**Search over share of Ga replaced by In for a target volume per atom of AlGaAsP (R3m)**

The question addressed is at which share of Ga replaced by In the volume per atom of AlGaAsP (R3m) reaches 22.515 Å³, within 0.100 Å³. This is answered by PET-OMAD-S+D3(BJ) calculations in UPET 0.3.1. Only the settings 0, 33.3, 66.7 and 100 % are available for the runs.

A first run was made at 100 %, giving 23.424 Å³.

The first run was made at an end of the available range, and the value obtained was too high. Only settings on one side therefore remain, and 66.7 % is used next. A value of 22.526 Å³ is obtained. A value of 22.526 Å³, obtained at 66.7 %, meets the target of 22.515 Å³, so no further runs were needed after two runs.